**Tuning the mean nearest-neighbour distance of NbCrSe4 (single layer) by share of Se replaced by S**

For NbCrSe4 (single layer) we search for the share of Se replaced by S that gives a mean nearest-neighbour distance of 2.462 Å within 0.010 Å. Each run is a PBEsol calculation in GPAW 26.7.0. Calculations can be done at 0, 25, 50, 75 and 100 %, and at no other setting.

Starting point: 100 %, which gives 2.360 Å. The first run sat at one end of the available range and came out too low, so only settings on one side remain. The next run uses 50 % and gives 2.407 Å. The last step went the right way but not far enough, so we go further, to 25 %. It gives 2.421 Å. Going further in the same direction, we run at 0 % and obtain 2.491 Å. The search ends without a match. The target of 2.462 Å lies between the results for 0 % and 25 %, which are neighbouring settings, but neither result is within the tolerance. The closer one is 0 %, with 2.491 Å. A straight line between the two results reaches the target at about 10 %.